To find, among 11 crystals of four elements, the one with a maximum zone-centre phonon frequency without LO shift of 668 cm⁻¹, within 10 cm⁻¹, I calculated the candidates one by one using PET-OMAD-S in UPET.

For each candidate, the mean nearest-neighbour distance is known from earlier calculations. Here they are:

\begin{tabular}{lrr}
\hline
candidate & structure & mean nearest-neighbour distance (Å) \\
\hline
MgGaTe2I & P2/m & 2.798 \\
HfNbCN & P4/mmm & 2.230 \\
GaSb3As3P & R3m & 2.579 \\
AlGaIn2S6 & P-6m2 & 2.434 \\
Ta2Nb2AsP3 & C2 & 2.520 \\
Ta3VC2N2 & P3m1 & 2.182 \\
Hf2TiNbN4 & R3m & 2.183 \\
GaIn2Sb2P & P3m1 & 2.607 \\
BaCaIN & Pmm2 & 2.572 \\
K4ZnBiAs & R3m & 3.000 \\
AlBPN & R3m & 1.765 \\
\hline
\end{tabular}

Since earlier results for crystals of four elements show that a larger mean nearest-neighbour distance mostly comes with a lower maximum zone-centre phonon frequency without LO shift, I let this guide the choice.

My first choice was K4ZnBiAs, and its maximum zone-centre phonon frequency without LO shift turned out to be 301 cm⁻¹. Since the result was below the target, I moved to Hf2TiNbN4, with a smaller mean nearest-neighbour distance of 2.183 Å, and got 568 cm⁻¹. From a straight line through the last two results I estimated a mean nearest-neighbour distance of about 1.877 Å, and AlBPN, at 1.765 Å, was the closest one still untried. Its result was 835 cm⁻¹. This was too high, which called for a larger mean nearest-neighbour distance. I chose Ta3VC2N2 at 2.182 Å, and the result was 675 cm⁻¹. That matches 668 cm⁻¹, so this crystal is the one the search was after.